Among 10 crystals that contain germanium, one with a transverse speed of sound of 4.729 km/s, within 0.100 km/s, was sought. Each candidate was calculated in turn with MACE-MPA-0 in MACE. Values of the volume per atom were available from earlier calculations for all candidates. They are collected in the table below.

\begin{tabular}{lr}
\hline
candidate & volume per atom (Å³) \\
\hline
Cu4SiGeO8 (I-4) & 11.97 \\
GeSnO4 (I-4m2) & 12.62 \\
V5Ni4Pt4Ge3 (Pm) & 13.58 \\
BaLiAgGeSe4 (I-4) & 26.76 \\
TiSi2GeO8 (Immm) & 9.06 \\
Sr2SiGeO6 (Fm-3m) & 10.72 \\
ZrHfNbGeO8 (P222) & 10.83 \\
ZnCdGe4O10 (Amm2) & 11.81 \\
Si4GeSn (Cm) & 24.74 \\
YTaGe2O8 (I-4m2) & 12.30 \\
\hline
\end{tabular}

For crystals that contain germanium, earlier results indicated that the transverse speed of sound is mostly lower where the volume per atom is larger. This was used to pick candidates.

BaLiAgGeSe4 was taken as the first candidate. Its transverse speed of sound was 1.728 km/s. The result was below the target, and the next candidate was chosen with a smaller volume per atom. This was YTaGe2O8 (12.30 Å³), which gave 3.517 km/s. This was too low, so a crystal with a smaller volume per atom came next: TiSi2GeO8, with a volume per atom of 9.06 Å³. It gave 5.883 km/s. From the last two results, a straight line pointed to a volume per atom of about 10.64 Å³. The remaining crystal closest to this was Sr2SiGeO6, with 10.72 Å³. Its result was 4.687 km/s. This was the crystal that had been looked for, and the search ended after four runs.